Screening crystals of space group P4/mmm that contain oxygen for a wanted density

Which of these 10 crystals of space group P4/mmm that contain oxygen has a density of 9.264 g/cm³, give or take 0.100 g/cm³? We go through them one by one, computing the density with vdW-DF-cx in SIESTA.

We already know the mean atomic mass of all the candidates:

| candidate | mean atomic mass (u) |
|---|---|
| AlAuO2 | 64.0 |
| ReWO6 | 58.3 |
| AlRuBi2O6 | 64.2 |
| TiPbSO2 | 63.8 |
| CaCdO2 | 46.1 |
| SrCaSn2O6 | 46.1 |
| Ba2TiPbO6 | 62.6 |
| SrZr2PbO6 | 57.3 |
| Ba2ZrPbO6 | 66.9 |
| Mg3ZnO4 | 25.3 |

For crystals of space group P4/mmm that contain oxygen, earlier results show that the mean atomic mass and the density mostly rise together, with a higher mean atomic mass going along with a higher density, and that guides the search.

Beginning with TiPbSO2, we get a density of 6.954 g/cm³.

The value is too low. The next choice is therefore AlRuBi2O6, which has a higher mean atomic mass of 64.2 u, and its result is 9.206 g/cm³.

So this is the crystal we were looking for.